# TiSi2C3 (I-4m2): control of the volume per atom by variation of the biaxial strain in the (001) plane

For TiSi2C3 (I-4m2), the biaxial strain in the (001) plane is sought at which a volume per atom of 11.674 Å³ is obtained, with a tolerance of 0.030 Å³. All runs were carried out with PBE in the unnamed plane-wave code. Runs are possible at -2, -1, 0, +1 and +2 % only, and no other settings were considered.

At 0 %, a value of 11.412 Å³ is obtained.

The last value was found to be too low. This points to the side of +2 %, because stretching a crystal usually gives it more volume, and a value of 11.674 Å³ was obtained with that setting.

The target value, 11.674 Å³, is thus reached within the tolerance, and the search was stopped.